## Tuning the lattice parameter a of NbMoSeS3 (P3m1) by pressure

For NbMoSeS3 (P3m1) I looked for the pressure that gives a lattice parameter a of 3.2747 Å, accepting a deviation of up to 0.0010 Å. The calculations were done with r2SCAN+D3(BJ) in the unnamed plane-wave code. Only the following settings can be run: 0, 0.5, 1, 1.5 and 2 GPa.

A first calculation at 0 GPa yields 3.2796 Å.

The value so far is too high. Since pressure usually shortens the lattice parameters, I moved to 1 GPa, which gave 3.2691 Å.

A straight line through the last two runs reaches the target at about 0.47 GPa. The nearest available setting is 0.5 GPa, which gives 3.2743 Å.

This value is acceptable, and I stopped the search.